# Selection among films that contain oxygen by ionisation energy

Which of 9 films that contain oxygen has an ionisation energy of 6.368 eV, within 0.200 eV, is determined by calculating the ionisation energy of one candidate at a time with HSE06 in VASP. The candidates and their mean nearest-neighbour distance, known from earlier calculations, are as follows.

| candidate | crystal structure | film | mean nearest-neighbour distance (Å) |
|---|---|---|---|
| SnO2(101) | rutile | 8.0 Å | 2.02 |
| GaSiO3(11-20) | P-31m | 7.0 Å | 1.74 |
| La2O3(10-11) | P-3m1 | 11.8 Å | 2.28 |
| Ta2O5(001) | C2/c | 8.0 Å | 1.84 |
| SrGeTeO6(11-20) | P312 | 7.6 Å | 1.90 |
| KTlO(010) | C2/m | 7.2 Å | 2.39 |
| LiInSi2O6(001) | C2/c | 10.1 Å | 1.68 |
| In2O3(0001) | R-3c | 4.9 Å | 2.02 |
| ZrGeO4(101) | I4_1/a | 13.3 Å | 1.82 |

Among films that contain oxygen, a larger mean nearest-neighbour distance has in earlier results mostly gone with a lower ionisation energy, and the choice is made accordingly.

For the first candidate, KTlO(010), the ionisation energy comes out as 4.000 eV. With the value too low, the next choice is In2O3(0001), whose mean nearest-neighbour distance of 2.02 Å is smaller. The calculation gives 6.236 eV. The value is within the tolerance of the target, so this is the crystal that was looked for, and two runs were needed.